Adjusting thickness of a film with (001) faces to reach a target density of states near the Fermi level for ZrSi2 (Cmcm)

This search looks for the thickness of a film with (001) faces at which the density of states near the Fermi level of ZrSi2 (Cmcm) equals 0.388 states/eV per atom within 0.009 states/eV per atom. Each run is an LDA calculation in SIESTA 5.4.2. The geometries come from a prior relaxation carried out with PBE. The available settings are 3.7, 5.5, 7.4 and 9.2 Å. I cannot run the calculation at any other value.

I start at 5.5 Å, which gives 0.514 states/eV per atom. Since the result is too high and one point does not show the direction, I add a run at 9.2 Å. It yields 0.386 states/eV per atom. The value is within the tolerance, which completes the search in two runs.